### Locating the thickness of a film with (111) faces at which K2S (antifluorite) attains a prescribed band gap

The question here is at which thickness of a film with (111) faces the band gap of K2S (antifluorite) reaches 2.555 eV, within 0.009 eV, and calculations with r2SCAN in GPAW are used to answer it. At our disposal are runs at the settings 4.3, 8.6, 12.9 and 17.2 Å and at no others, and it is within this set that the answer has to be found.

We begin at 17.2 Å, where the calculation gives 2.580 eV.

The search began at an end of the available settings, where the result proved too high. With every remaining option on the opposite side, the natural next step was 12.9 Å, and it produced 2.558 eV.

This meets the target 2.555 eV within the tolerance, which concludes the search after two runs.